# Finding the strain along [001] under uniaxial stress at which PtSnS4 (C2/m) reaches the wanted minimum direct gap

We want to know at which strain along [001] under uniaxial stress the minimum direct gap of PtSnS4 (C2/m) comes to 1.303 eV, give or take 0.020 eV. The calculations were done with rev-vdW-DF2 in CP2K. The relaxation of the structures was done separately, with PBE+D3(BJ), before these calculations. Keep in mind that we can run it at -1.5, 0, +1.5 and +3 %, and at no other setting.

I started at 0 %, which gave 1.335 eV. This is above the target, but a single run doesn't show which way to move. A second run at -1.5 % gave 1.397 eV.

That went the wrong way. The next setting was +1.5 %, on the other side, and it gave 1.255 eV. The search ends without a setting that meets the tolerance. The target of 1.303 eV falls between the results for 0 % and +1.5 %, which are neighbours among the available settings, yet neither is close enough. The nearer one is 0 %, with 1.335 eV, and a straight line between the two results reaches the target at about +0.6 %.